This search goes through 10 crystals of space group R3m to find an elastic constant C33 of 71.0 GPa, within 10.0 GPa. We calculate the elastic constant C33 with SevenNet-0 in SevenNet 0.13.0 for one crystal at a time. Earlier calculations give the mean nearest-neighbour distance of each candidate, as the following table lists.

| candidate | mean nearest-neighbour distance (Å) |
|---|---|
| ZrHf2CN | 2.229 |
| MoSn3TeS7 | 2.538 |
| Si4GeSn2 | 2.464 |
| Zn4CdO5 | 2.014 |
| NaFe4BiO8 | 2.032 |
| GeSn2N4 | 2.036 |
| Ti2CoRuSb2 | 2.586 |
| Sc3GaInN5 | 2.235 |
| TiMoCN | 2.124 |
| Mg2Zn3Se2S3 | 2.414 |

Earlier results for crystals of space group R3m show that those with a larger mean nearest-neighbour distance mostly have a lower elastic constant C33, and this guides the choice of the next candidate. The search starts with MoSn3TeS7, whose elastic constant C33 comes out as 58.2 GPa. Too low, so we pick a crystal with a smaller mean nearest-neighbour distance, namely Mg2Zn3Se2S3 at 2.414 Å. It yields 107.0 GPa. A linear estimate gives a mean nearest-neighbour distance of about 2.505 Å. Si4GeSn2 comes nearest among the remaining candidates, with 2.464 Å, and its result is 88.5 GPa. The results collected so far and the rule behind the search point to a mean nearest-neighbour distance between 2.464 Å and 2.538 Å. The untried candidates do not reach into this window, so the search closes without a find. Of the crystals computed, MoSn3TeS7 comes closest, with 58.2 GPa.